The question addressed is which of 13 point defects in crystals that contain aluminium reaches a defect formation energy of 1.25 eV, within 0.20 eV. The defect formation energy is obtained candidate by candidate from PET-OMat-S calculations in UPET.

For each candidate, the maximum shift of a host atom is available from earlier calculations. The values are as follows.

| candidate | crystal structure | defect | max. shift of a host atom (Å) |
|---|---|---|---|
| AlGa3As3P | Amm2 | Al vacancy, cell of 31 atoms | 0.300 |
| AlIn2AsP2 | P3m1 | Al-on-P antisite (next to 1 Al and 3 In), cell of 24 atoms | 0.228 |
| Sc2AlGaO6 | R3 | Sc-on-Ga antisite, cell of 40 atoms | 0.095 |
| AlGaIn2O6 | R3 | Ga-on-In antisite (site 1 of 2), cell of 40 atoms | 0.160 |
| AlIn2SbAs2 | Imm2 | Al vacancy, cell of 29 atoms | 0.455 |
| Ti3Al8Mo | Amm2 | Ti vacancy (site 3 of 3), cell of 35 atoms | 0.086 |
| AlCoNi | P3m1 | Al vacancy, cell of 26 atoms | 0.069 |
| Al2Ni3Cu3 | P-4m2 | Cu-on-Ni antisite (site 1 of 3), cell of 32 atoms | 0.044 |
| AlGaInSb3 | Cm | Sb interstitial, cell of 37 atoms | 1.474 |
| Al | P6_3/mmc | Al vacancy (site 1 of 2), cell of 47 atoms | 0.034 |
| ScAl3Ga2N6 | Cm | N vacancy (site 2 of 6), cell of 35 atoms | 0.203 |
| AlGa2InO6 | R3 | Ga-on-In antisite, cell of 40 atoms | 0.152 |
| AlIn2As3 | I-4m2 | As-on-In antisite, cell of 30 atoms | 0.045 |

The choice of candidates is guided by earlier results for point defects in crystals that contain aluminium, in which a larger maximum shift of a host atom mostly accompanies a higher defect formation energy.

The Cu-on-Ni antisite in Al2Ni3Cu3 is calculated first. Its defect formation energy is 0.45 eV. As the result falls short of the target, the next candidate should have a larger maximum shift of a host atom. The N vacancy in ScAl3Ga2N6, at 0.203 Å, is chosen and yields 3.38 eV. According to a linear estimate based on the last two results, the target corresponds to a maximum shift of a host atom of about 0.087 Å. The Ti vacancy in Ti3Al8Mo, at 0.086 Å, is the closest candidate remaining and gives 1.46 eV. A linear estimate from the two latest results gives a maximum shift of a host atom of approximately 0.073 Å. Of the candidates not yet calculated, the Al vacancy in AlCoNi lies nearest at 0.069 Å, and it yields 1.38 eV. Accordingly, this is the crystal sought, and the search is concluded.